Calculations with LDA in GPAW are made, one candidate after another, to find which of 12 films that contain oxygen reaches an electron affinity of 3.2 eV within 0.2 eV. Structural relaxation preceded these calculations and was carried out with r2SCAN. Listed below is the band gap of each candidate, as found in earlier calculations.

| candidate | crystal structure | film | band gap (eV) |
|---|---|---|---|
| Mg5ZnO6(010) | Cmmm | 19.0 Å | 2.442 |
| CdSeO4(100) | Pmn2_1 | 13.1 Å | 2.025 |
| LaLuO3(11-20) | P3m1 | 7.5 Å | 2.783 |
| ZrHfO4(010) | Pmmn | 3.6 Å | 3.492 |
| HfSnO4(100) | Cmmm | 13.5 Å | 1.450 |
| SiGeO4(001) | P-42_1m | 16.7 Å | 1.007 |
| Bi2O3(010) | P2_1/c | 8.1 Å | 2.440 |
| MgSiO3(001) | C2/c | 4.9 Å | 3.376 |
| SnO2(001) | Pbcn | 13.1 Å | 0.543 |
| SrSO3(010) | P2_1/m | 10.5 Å | 3.930 |
| MgGeO2(001) | Pnma | 5.0 Å | 2.904 |
| Ta2O5(001) | C2/c | 8.0 Å | 2.873 |

Earlier results for films that contain oxygen show that those with a larger band gap mostly have a smaller electron affinity. This guides the choice of candidates. The first calculation concerns SrSO3(010), and the result is 2.1 eV. Being too low, this result points to a crystal with a smaller band gap. The choice falls on MgSiO3(001) (3.376 eV), which yields 2.7 eV. A straight line through the preceding two results points to a band gap of about 2.914 eV. The candidate nearest this value is MgGeO2(001) (2.904 eV), for which 3.3 eV is obtained. This crystal is the one sought, and the search concludes after three runs.